# Searching among films that contain tin for a crystal with a given work function

Problem: which of 14 films that contain tin has a work function of 5.903 eV, within 0.030 eV? I calculate the work function with PBEsol in VASP, one candidate at a time. The table below shows the mean nearest-neighbour distance for every candidate, taken from earlier calculations.

| candidate | crystal structure | film | mean nearest-neighbour distance (Å) |
|---|---|---|---|
| InAg2Sn(010) | P2_1/m | 7.4 Å | 2.8466 |
| VCo2Sn(110) | Heusler | 4.2 Å | 2.3389 |
| Zn2Ag3Sn3(111) | – | 9 Å, Sn at the surface | 2.7654 |
| GeSn2Pb(11-20) | P3m1 | 9.0 Å | 2.8036 |
| CoAg2Sn2(11-20) | P-6m2 | 6.6 Å | 2.6246 |
| AuSn3(110) | P4/mmm | 4.2 Å | 2.7950 |
| Ni2AgSn(110) | Heusler | 4.3 Å | 2.5804 |
| Hf3SnO8(001) | Immm | 3.4 Å | 2.0327 |
| SiSn(11-20) | NiAs type | 5.7 Å | 2.7240 |
| MgZr6Sn(111) | – | 10 Å, Sn at the surface | 3.0350 |
| AuSn4(001) | Ccce | 6.5 Å | 2.6928 |
| NbCoSn(110) | half-Heusler | 4.2 Å | 2.3801 |
| Ag9SnPb2(0001) | – | 7 Å, Pb at the surface | 2.9197 |
| Sn9As2(001) | – | 9 Å, As at the surface | 2.8477 |

Earlier results for films that contain tin show that those with a larger mean nearest-neighbour distance mostly have a smaller work function. I use this to choose the next candidate. The first candidate is Ni2AgSn(110). Its work function is 4.564 eV. Since that falls short, I pick VCo2Sn(110), with the smaller mean nearest-neighbour distance of 2.3389 Å. Its result is 4.685 eV. The result is below the target. Next I try Hf3SnO8(001), whose mean nearest-neighbour distance is smaller (2.0327 Å), and obtain 5.915 eV. This crystal meets the requirement, and the search ends.